The aim is to identify, among 12 crystals that contain aluminium, one with a formation energy of −2.2837 eV/atom within 0.0800 eV/atom. The candidates are calculated one after the other with PBE+D3(BJ) in CP2K 2026.2. Values of the mean nearest-neighbour distance are available from earlier calculations for all candidates and are summarised in the following table.

```
candidate,structure,mean nearest-neighbour distance (Å)
AlGaIn2O6,Cm,1.943
Al2GaInP4,P3m1,2.384
AlInO3,C2/m,1.848
AlAuPbAs2,Pmmm,2.690
Al5SbAs3P,Cm,2.444
AlCuBr2Cl2,Cm,2.396
LaZn2Al2,P-3m1,2.645
Al2PN,R3m,2.024
NaAlGa,P4/nmm,2.799
AlInTlAs3,Cm,2.533
AlGa3O6,Cm,1.849
AlGa3P2N2,P3m1,2.074
```

The choice is guided by a trend seen in earlier results for crystals that contain aluminium: among them, a larger mean nearest-neighbour distance mostly goes with a higher formation energy.

1. As the first candidate, AlCuBr2Cl2 is taken. Its formation energy comes out as −1.0516 eV/atom.
2. The value is too high. The next candidate is therefore AlGaIn2O6, whose mean nearest-neighbour distance is smaller, at 1.943 Å, and for which −1.8918 eV/atom is obtained.
3. This result is too high, so a crystal with a smaller mean nearest-neighbour distance is taken next: AlInO3, with a mean nearest-neighbour distance of 1.848 Å. It gives −2.2877 eV/atom.

This crystal meets the target of −2.2837 eV/atom within the tolerance and is thus the one that was sought. The search required three runs.